Goal: a volume per atom of 11.27 Å³ for Ga8GeSnO16 (P-1), within 0.01 Å³, by choice of biaxial strain in the (010) plane. The runs are done with MACE-MPA-0+D3(BJ) in MACE 0.3.16. The calculations can be set up for the following settings and no others: -3, -2, -1 and 0 %.

The search begins at 0 %, with a result of 11.45 Å³. The value so far is too high. Since stretching a crystal usually gives it more volume, the next run uses −2 %. It gives 11.27 Å³. The deviation from the target of 11.27 Å³ is within the tolerance, so no further runs are needed.